The target is a lattice parameter a of 5.05 Å, with a tolerance of 0.03 Å. We compute candidates from 16 crystals of space group R3 that contain oxygen one after the other, using rev-vdW-DF2 in VASP.

The following table gives the known mean atomic mass of each candidate:

```json
[
  {"candidate": "NbSn2BiO6", "mean atomic mass (u)": 63.5},
  {"candidate": "MgHf2GeO6", "mean atomic mass (u)": 55.0},
  {"candidate": "GeSn3O6", "mean atomic mass (u)": 52.5},
  {"candidate": "WSiSnO6", "mean atomic mass (u)": 47.4},
  {"candidate": "VIr3O6", "mean atomic mass (u)": 72.4},
  {"candidate": "Ti3VO6", "mean atomic mass (u)": 29.1},
  {"candidate": "SnPb3O6", "mean atomic mass (u)": 83.6},
  {"candidate": "Ge3SnO6", "mean atomic mass (u)": 43.3},
  {"candidate": "TiZn2GeO6", "mean atomic mass (u)": 34.7},
  {"candidate": "MgGeSn2O6", "mean atomic mass (u)": 43.0},
  {"candidate": "MgSi2GeO6", "mean atomic mass (u)": 24.9},
  {"candidate": "MoSiSnO6", "mean atomic mass (u)": 37.6},
  {"candidate": "TiAl3O6", "mean atomic mass (u)": 22.5},
  {"candidate": "AlIn3O6", "mean atomic mass (u)": 46.7},
  {"candidate": "CrSiSnO6", "mean atomic mass (u)": 32.8},
  {"candidate": "MgTi2GeO6", "mean atomic mass (u)": 28.9}
]
```

Earlier results indicate that, among crystals of space group R3 that contain oxygen, the lattice parameter a is mostly larger when the mean atomic mass is higher. We let this guide the search. Candidate one is TiAl3O6, which yields 4.89 Å. Since the result is too low, we go to a higher mean atomic mass: CrSiSnO6, at 32.8 u, gives 5.01 Å. A linear estimate from the last two results places the target near a mean atomic mass of 36.2 u. We take MoSiSnO6, the closest remaining candidate at 37.6 u, and obtain 5.07 Å. The value meets the target of 5.05 Å within the tolerance, so this crystal is the one we want.